# Finding the biaxial strain in the (001) plane that gives ZrSn2S6 (C2/m) a chosen band gap

At what biaxial strain in the (001) plane does the band gap of ZrSn2S6 (C2/m) come to 0.680 eV, within 0.010 eV? I answered this with rev-vdW-DF2 calculations in Quantum ESPRESSO 7.5. The calculations were limited to the settings -2.25, -1.5, -0.75 and 0 %. Any answer therefore refers to one of these values rather than to a point in between.

I started at 0 %, which gives 0.469 eV. The first run used the setting at one end of the available range, and the value it gave was too low. This meant that only the settings on one side of it were left to try, so the next run used -0.75 %, which gave 0.545 eV. A linear estimate from the last two runs puts the target at roughly -2.08 %, so the next run was at -2.25 %, the closest setting available. It gives 0.682 eV. Since this is within the tolerance, the search stopped at this point, having taken three runs.

The runs are set out below in the order they were done.

| strain (%) | band gap (eV) |
|---|---|
| 0 | 0.469 |
| -0.75 | 0.545 |
| -2.25 | 0.682 |